## Looking through crystals of space group P2/m that contain silicon for a set value of density

This search goes through 12 crystals of space group P2/m that contain silicon one at a time, calculating the density with PBE in SIESTA, until one reaches 7.11 g/cm³ within 0.10 g/cm³.

Below, for each candidate, is its mean atomic mass, which is known beforehand.

| candidate | mean atomic mass (u) |
|---|---|
| CoNiRu2Si8 | 45.4 |
| Mg4SiSnO8 | 26.6 |
| CoNi2RuSi8 | 41.8 |
| CoPtRu2Si8 | 56.7 |
| Ti2CoRuSi8 | 40.0 |
| Cd4SiSnO8 | 51.7 |
| Cu4SiSnO8 | 37.8 |
| CoPd2RuSi8 | 49.8 |
| CoPdRu2Si8 | 49.3 |
| CoIr2RuSi8 | 64.1 |
| ZrSi3O8 | 25.3 |
| Zn4SiSnO8 | 38.3 |

Among crystals of space group P2/m that contain silicon, a higher mean atomic mass has mostly gone with a higher density in earlier results. The search uses this as a guide.

A first run on Cu4SiSnO8 returns a density of 5.91 g/cm³. Too low. Moving to a higher mean atomic mass, we try CoPd2RuSi8 (49.8 u), which gives 5.43 g/cm³. CoPd2RuSi8 went the wrong way, contrary to the rule of thumb. Clearly mean atomic mass does not settle the matter on its own, and we carry on. As the result is below the target, the next candidate should have a higher mean atomic mass. CoIr2RuSi8, at 64.1 u, comes out at 7.11 g/cm³. That is the one. Three runs in all.